Question: which of 11 crystals of space group Pa-3 has a volume per atom of 15.6 Å³, within 0.5 Å³? The volume per atom is calculated for one candidate at a time with PET-OMAD-S in UPET 0.3.1.

Already available for all candidates is the mean atomic mass, shown below.

```
candidate	mean atomic mass (u)
OsTe2	148.5
RuO2	44.4
RuSe2	86.3
PtAs2	115.0
PdTe2	120.5
SiS2	30.7
PdAs2	85.4
SiO2	20.0
ZrS2	51.8
WP2	81.9
SiAs2	59.3
```

Among crystals of space group Pa-3, a higher mean atomic mass has mostly gone with a larger volume per atom in earlier results, and the search uses this as a guide.

Starting with PdTe2 gives a volume per atom of 23.8 Å³. Too high. Moving to a lower mean atomic mass, the next candidate is SiAs2 (59.3 u), which gives 18.3 Å³. Linear estimate from the last two results: a mean atomic mass of about 29.3 u. The closest candidate left is SiS2, at 30.7 u, which yields 15.4 Å³. That matches the target of 15.6 Å³, and the search ends after three runs.